Here the question is which of 10 crystals of four elements reaches a minimum direct gap of 2.324 eV within 0.100 eV, answered by calculating one candidate at a time with LDA in VASP 6.6.1. The mean nearest-neighbour distance of each candidate, known from earlier calculations, is listed in the following table.

| candidate | mean nearest-neighbour distance (Å) |
|---|---|
| BaTi2PbO6 (P4/mmm) | 2.11 |
| Sr2ZnMoO6 (Fm-3m) | 2.08 |
| La2AlBiO6 (C2/m) | 2.04 |
| Os2P2NCl (Pc) | 2.09 |
| WMoTe2Se2 (P-6m2) | 2.61 |
| Mg2ZrHfO6 (P4/mmm) | 2.17 |
| YTaSi2O8 (I-4m2) | 1.71 |
| SrCaTi2O6 (Imm2) | 2.01 |
| ScAlGa2O6 (R3) | 1.91 |
| BaCaTi2O6 (Fm-3m) | 2.11 |

Since, for crystals of four elements, a larger mean nearest-neighbour distance has mostly been found together with a smaller minimum direct gap, this trend served as a guide for the choice.

To begin, Mg2ZrHfO6 is taken, giving a minimum direct gap of 0.998 eV. Below target. Next is ScAlGa2O6, chosen for its smaller mean nearest-neighbour distance (1.91 Å), with the result 4.026 eV. Too high. A crystal with a larger mean nearest-neighbour distance is chosen, BaTi2PbO6 (2.11 Å), and gives 1.844 eV. Joining the last two results by a straight line gives an estimated mean nearest-neighbour distance of about 2.07 Å, and Sr2ZnMoO6, with 2.08 Å, is the closest candidate left. Its result is 2.259 eV. Because this result lies within the tolerance, this crystal is the one sought, identified after four runs.